For TiC (rock salt), we search for the share of Ti replaced by V that gives a product of resistivity and mean free path of 23.8 ×10⁻¹⁶ Ω m², within 0.9 ×10⁻¹⁶ Ω m². Each run uses PBEsol in VASP. The workflow accepts only 0, 33.3, 66.7 and 100 % as settings, so the answer has to come from this list.

We begin with 66.7 %, which gives 9.1 ×10⁻¹⁶ Ω m². This is too low, and one run does not show which way to go, so we try 100 % next. It gives 6.3 ×10⁻¹⁶ Ω m². We move away from the target, so the next run goes the other way, to 0 %, and yields 23.4 ×10⁻¹⁶ Ω m². This meets the target of 23.8 ×10⁻¹⁶ Ω m² within the tolerance, which ends the search after three runs.